This section describes a search among 10 point defects in crystals that contain silicon for one whose change in volume per atom equals 1.1 %, within 0.1 %. Each candidate is calculated individually with rVV10 in the unnamed plane-wave code. Earlier calculations provide the distance to the site's neighbours for every candidate, as summarised in the following table.

```json
[
  {"candidate": "MgSiTe3", "crystal structure": "R3m", "defect": "Ge-doped, cell of 35 atoms", "mean distance to neighbours (Å)": 2.954},
  {"candidate": "SiSnS4", "crystal structure": "P-4m2", "defect": "As-doped, cell of 24 atoms", "mean distance to neighbours (Å)": 2.424},
  {"candidate": "InSiTe3", "crystal structure": "P-31m", "defect": "Bi-doped, cell of 30 atoms", "mean distance to neighbours (Å)": 2.707},
  {"candidate": "NiSi2", "crystal structure": "fluorite", "defect": "Mg-doped, cell of 48 atoms", "mean distance to neighbours (Å)": 2.576},
  {"candidate": "YSiTe3", "crystal structure": "P-31m", "defect": "Cl-doped, cell of 30 atoms", "mean distance to neighbours (Å)": 2.726},
  {"candidate": "SiSe2", "crystal structure": "Ibam", "defect": "In-doped, cell of 48 atoms", "mean distance to neighbours (Å)": 2.628},
  {"candidate": "SiTe2", "crystal structure": "CdI2 type", "defect": "Ni-doped, cell of 27 atoms", "mean distance to neighbours (Å)": 2.653},
  {"candidate": "CuSiO3", "crystal structure": "Pmma", "defect": "Sn-doped, cell of 30 atoms", "mean distance to neighbours (Å)": 1.980},
  {"candidate": "SiBi4Te7", "crystal structure": "P-3m1", "defect": "25% Pb", "mean distance to neighbours (Å)": 3.249},
  {"candidate": "SiS2", "crystal structure": "CdI2 type", "defect": "Ga-doped, cell of 27 atoms", "mean distance to neighbours (Å)": 2.452}
]
```

The selection of candidates is guided by earlier results for point defects in crystals that contain silicon, in which a larger distance to the site's neighbours mostly goes with a smaller change in volume per atom. For Sn-doped CuSiO3, the first crystal considered, the calculation gives 2.3 %. Being above the target, this result points to a crystal with a larger distance to the site's neighbours. As-doped SiSnS4, whose distance to the site's neighbours is 2.424 Å, gives 1.0 %. This is the crystal that was sought, and the search concludes here.